For 12 crystals of space group Im-3, PBE calculations in Quantum ESPRESSO determine the density one crystal at a time until one matches 3.74 g/cm³ within 0.20 g/cm³.

The mean atomic mass is available in advance for every candidate and appears in the table below.

| candidate | mean atomic mass (u) |
|---|---|
| BaCu3Ru4O12 | 46.21 |
| LaFe4P12 | 43.18 |
| WO3 | 57.96 |
| Al12W | 39.05 |
| LaFe4As12 | 74.20 |
| NbAl12 | 32.05 |
| Al12Mo | 32.29 |
| CaCu3Ru4O12 | 41.35 |
| SrCu3Ru4O12 | 43.73 |
| TaAl12 | 38.83 |
| LaFe4Sb12 | 107.26 |
| IrSb3 | 139.38 |

This trend holds for crystals of space group Im-3 in earlier results: as the mean atomic mass gets higher, the density mostly gets higher. It guides which candidate comes next.

1. For SrCu3Ru4O12, the first candidate, the calculation yields 6.89 g/cm³.
2. The result exceeds the target. We pick NbAl12, with a lower mean atomic mass of 32.05 u, and obtain 3.08 g/cm³.
3. The last two results, joined by a straight line, point to a mean atomic mass of about 34.07 u. Of the candidates left, Al12Mo lies closest with 32.29 u. It gives 3.20 g/cm³.
4. Since the value is too low, we move to a higher mean atomic mass and calculate CaCu3Ru4O12 (41.35 u), which yields 6.60 g/cm³.
5. A linear estimate from the last two results places the target near a mean atomic mass of 33.73 u. The closest remaining candidate is TaAl12, at 38.83 u, which yields 3.73 g/cm³.

The result falls within the tolerance of the target, so this crystal is the one sought, found after five runs.